## Tuning the volume per atom of CdCN2 (R-3m) by biaxial strain in the (0001) plane

We search for the biaxial strain in the (0001) plane that brings the volume per atom of CdCN2 (R-3m) to 13.015 Å³. The tolerance is 0.020 Å³. All runs use PBEsol in VASP. The runs are limited to -1, -0.5, 0, +0.5 and +1 %.

The search begins with a run at 0 %, which gives 13.109 Å³. The current value is too high. The next setting follows from physics, because stretching a crystal usually gives it more volume. We choose −1 %. It yields 12.929 Å³. A straight line through the two latest points suggests −0.52 %. Running at −0.5 %, as close as the settings allow, gives 13.019 Å³. This result meets the target. The search stops after three runs.